**ZrHfCoP (P2_1/m): finding the strain along [100] under uniaxial stress that gives the wanted volume per atom**

Our target is a volume per atom of 16.28 Å³ for ZrHfCoP (P2_1/m), within 0.01 Å³. We vary the strain along [100] under uniaxial stress and calculate each setting with PET-OMat-S in UPET 0.3.1. At present the workflow accepts just the settings -2.25, -1.5, -0.75 and 0 %.

At 0 %, the first calculation yields 16.43 Å³. The last run leaves the value too high. It is known that stretching a crystal usually gives it more volume. Accordingly, the next run takes -0.75 %, giving 16.38 Å³. By a linear estimate, the target lies at about -2.25 %. The run at -2.25 %, the nearest available setting, gives 16.28 Å³. The value is close enough to 16.28 Å³, so no further runs follow.